## SiGe (R-3m): locating the thickness of a hydrogen-capped film with (10-10) faces that yields a chosen minimum direct gap

Target for this series: a minimum direct gap of 1.40 eV for SiGe (R-3m), within 0.04 eV, by adjusting the thickness of a hydrogen-capped film with (10-10) faces. Calculations are done with PBEsol in the unnamed plane-wave code. Calculations could be carried out only at the following settings: 3.4, 4.6, 5.7 and 6.9 Å.

The initial run at 5.7 Å returned 1.56 eV. The value exceeds the target, and one run alone does not indicate the direction. A second run at 4.6 Å gave 1.94 eV. The last step went in the wrong direction. The next run was made on the other side, at 6.9 Å, and gave 1.39 eV. The target is thus met within the tolerance, and the search concludes.